The search covers 9 crystals of three elements for a minimum direct gap of 5.3 eV, within 0.1 eV. Each candidate is run separately with PBEsol in VASP. Relaxation of the structures was done earlier with PBE, not with the method used here. The table gives the known mean atomic mass for every candidate.

```
candidate	structure	mean atomic mass (u)
ZrTi3O8	C222	30.23
NaBiO2	P6_3/mmc	65.99
YNbO4	P2/c	40.97
Al2SiO5	P-1	20.26
Mg3Br4F2	I4/mmm	47.84
KClO3	Pnma	24.51
LiNbO3	R-3c	29.57
Ga4AsP3	Amm2	55.84
YAl3N4	C2/m	28.23
```

For crystals of three elements, earlier results suggest that the minimum direct gap is mostly smaller where the mean atomic mass is higher, so the choice follows the mean atomic mass.

The search starts with LiNbO3, which gives 2.4 eV. Since the result falls short of the target, the next candidate is chosen with a lower mean atomic mass. This is Al2SiO5, with a mean atomic mass of 20.26 u, and its calculation yields 5.3 eV. This crystal is the one the search was looking for.